We searched for the biaxial strain in the (001) plane that brought the mean nearest-neighbour distance of Mg2Cd6Se5S3 (Cm) to 2.5723 Å, within 0.0010 Å, using MACE-MPA-0 calculations in MACE. Calculations were possible only at -2, -1, 0, +1 and +2 %, so the search was restricted to these settings.

At 0 %, the first calculation gave 2.5877 Å. The value at that point was too high. Since stretching a crystal usually moves its atoms apart, the next run used -2 %, which gave 2.5725 Å. The value fell within the tolerance around the target of 2.5723 Å, which ended the search.